**Finding the biaxial strain in the (11-20) plane that gives Hf2VN3 (P-3m1) the wanted density**

I want to know at which biaxial strain in the (11-20) plane the density of Hf2VN3 (P-3m1) comes to 11.285 g/cm³, within 0.030 g/cm³. To find out, I run MACE-MPA-0 calculations in MACE 0.3.16. For this question, I am limited to -2.4, -1.2, 0, +1.2 and +2.4 %.

The first run, at 0 %, gives 11.612 g/cm³. My result is too high at this point. Since stretching a crystal usually lowers its density, the next setting should be +1.2 %. It gives 11.454 g/cm³. A straight line through the last two runs reaches the target at about +2.5 %. The nearest setting available is +2.4 %, which gives 11.296 g/cm³. With this I have reached 11.285 g/cm³ within the tolerance, after three runs in all.

The table below lists all the runs I have just described, in the order in which I made them.

```
strain (%)  density (g/cm³)
0                    11.612
1.2                  11.454
2.4                  11.296
```